The biaxial strain in the (110) plane at which the minimum direct gap of SrTiO3 (cubic perovskite) reaches 4.04 eV, within 0.01 eV, was determined from GLLB-SC calculations performed with GPAW. The structures used here were obtained from a preceding relaxation with PBE. The available settings are restricted to -3.6, -2.4, -1.2 and 0 %.

The first calculation, performed at 0 %, yielded 4.14 eV. The first run sat at the edge of the available settings and exceeded the target. The search therefore moved inward to -2.4 %, where the result was 4.04 eV. This is within the tolerance, and the search was therefore ended.